To find a substitution energy of 1.438 eV, within 0.100 eV, among 10 indium-doped crystals, we calculate the substitution energy of single candidates in turn, with PBE in VASP.

The distance to the site's neighbours of each candidate is known from earlier calculations and is listed below.

<table>
<tr><th>candidate</th><th>crystal structure</th><th>defect</th><th>mean distance to neighbours (Å)</th></tr>
<tr><td>VZn3</td><td>Cu3Au type</td><td>In-doped, cell of 32 atoms</td><td>2.7821</td></tr>
<tr><td>ZnAl4Pd</td><td>I222</td><td>In-doped, −1.2% biaxial strain in the (100) plane, cell of 24 atoms</td><td>2.7506</td></tr>
<tr><td>Ti2AlN</td><td>P6_3/mmc</td><td>In-doped, cell of 32 atoms</td><td>2.9473</td></tr>
<tr><td>ZnCd3Te2Se2</td><td>P3m1</td><td>In-doped, cell of 32 atoms</td><td>2.8580</td></tr>
<tr><td>MgHg4S5</td><td>R3m</td><td>In-doped, cell of 30 atoms</td><td>2.5259</td></tr>
<tr><td>CoCl2</td><td>I-42d</td><td>In-doped, cell of 30 atoms</td><td>2.4984</td></tr>
<tr><td>Mg2Al3GaO8</td><td>C2/m</td><td>In-doped, cell of 28 atoms</td><td>2.1735</td></tr>
<tr><td>TiSnO4</td><td>I-4m2</td><td>In-doped, cell of 30 atoms</td><td>2.1728</td></tr>
<tr><td>GaFeO3</td><td>R32</td><td>In-doped, cell of 40 atoms</td><td>2.1746</td></tr>
<tr><td>GaN</td><td>zinc blende</td><td>In-doped, cell of 32 atoms</td><td>2.1358</td></tr>
</table>

Among indium-doped crystals, a larger distance to the site's neighbours has mostly gone together with a lower substitution energy in earlier results, and this guides our choice. The search opens with In-doped VZn3. Its substitution energy is 0.439 eV. The value lies below the target. Moving to a smaller distance to the site's neighbours, we calculate In-doped MgHg4S5, whose distance to the site's neighbours is 2.5259 Å, and get −0.722 eV. Contrary to the rule of thumb, In-doped MgHg4S5 took us further from the target. The distance to the site's neighbours is evidently not the only factor, so we carry on. Since we are below the target, we choose a crystal with a smaller distance to the site's neighbours. In-doped GaN, at 2.1358 Å, gives 1.477 eV. This value is within the tolerance, so this crystal is the one we wanted.